## Searching crystals that contain potassium for a wanted band gap

Which of 13 crystals that contain potassium has a band gap of 0.77 eV, within 0.08 eV? To find out, we run LDA calculations in Elk, one candidate per run. These calculations start from structures relaxed earlier with another method, namely r2SCAN.

What we have to start with is the mean atomic mass of each one:

| candidate | mean atomic mass (u) |
|---|---|
| KCdI3 (cubic perovskite) | 106 |
| CsK2Sb (Heusler) | 83 |
| K2Te (antifluorite) | 69 |
| CsK2P (Heusler) | 61 |
| K4ZnP2 (R-3m) | 41 |
| KTaO3 (cubic perovskite) | 54 |
| KTaS3 (R3m) | 63 |
| K2Na2I2O (I4/mmm) | 56 |
| KMg2InS4 (I-42m) | 41 |
| KWN2F (P4/mmm) | 54 |
| KAgBr2 (P-3m1) | 77 |
| CsK2Bi (Heusler) | 105 |
| KZnBi (P4/nmm) | 104 |

So for crystals that contain potassium, earlier results say the mean atomic mass and the band gap mostly move in opposite directions. A higher mean atomic mass tends to mean a smaller band gap, and we pick on that basis. The first candidate is CsK2Bi, and it gives 0.27 eV. The result lies below the target. The next candidate therefore has a lower mean atomic mass, namely CsK2Sb at 83 u, and gives 0.78 eV. This is the crystal that meets 0.77 eV, and we stop.